## Setting the pressure to reach a wanted lattice parameter c for Si7Ge (Pmm2)

In this exercise we ask at which pressure the lattice parameter c of Si7Ge (Pmm2) reaches 5.388 Å, within 0.004 Å. We answer it with Tersoff calculations in LAMMPS 22 Jul 2025. The available settings are limited to 0, 1, 2, 3 and 4 GPa.

As a starting point we take 2 GPa, which gives 5.419 Å.

The value so far is too high. Since pressure usually shortens the lattice parameters, the next setting should be 4 GPa. It gives 5.386 Å.

We are within the tolerance now, and the search stops.

An interpolation between the runs shows that exactly 5.388 Å would come at about 3.88 GPa.